## Searching among crystals that contain gallium for a chosen formation energy

In this example we have 13 crystals that contain gallium and want to find one whose formation energy is -0.46 eV/atom, within 0.08 eV/atom. The formation energy is calculated for one candidate at a time, using LDA in VASP.

Before we start, it helps to look at what earlier calculations tell us. The following table gives the mean nearest-neighbour distance for each candidate.

| candidate | mean nearest-neighbour distance (Å) |
|---|---|
| AlGa4InSb6 (Pm) | 2.635 |
| AlGaAu2O4 (R-3m) | 1.976 |
| Sc7GaN8 (Cmmm) | 2.192 |
| Al2GaAsP2 (P3m1) | 2.363 |
| Ga2TeSe (P-6m2) | 2.475 |
| Sc4GaN5 (R-3m) | 2.187 |
| GaInB2Sb2P2 (P3m1) | 2.161 |
| AlGaIn2O6 (P-6m2) | 1.947 |
| Sc2GaN3 (C2/m) | 2.143 |
| GaInCo4 (P-6m2) | 2.360 |
| GaAgTe2 (P3m1) | 2.614 |
| Ga3InN4 (Cmmm) | 2.118 |
| AlGaIn2Sb4 (Pmm2) | 2.684 |

Earlier work on crystals that contain gallium shows a trend that helps here, since a larger mean nearest-neighbour distance tends to come with a higher formation energy. Following this trend, we can pick the next candidate more sensibly.

We begin with AlGaIn2O6, whose formation energy comes out as -2.39 eV/atom. This is too low, so we next try a crystal with a larger mean nearest-neighbour distance: Ga2TeSe, whose mean nearest-neighbour distance is 2.475 Å. It gives -0.39 eV/atom. That is close enough to -0.46 eV/atom, which makes this crystal the one we wanted. We needed two runs to find it.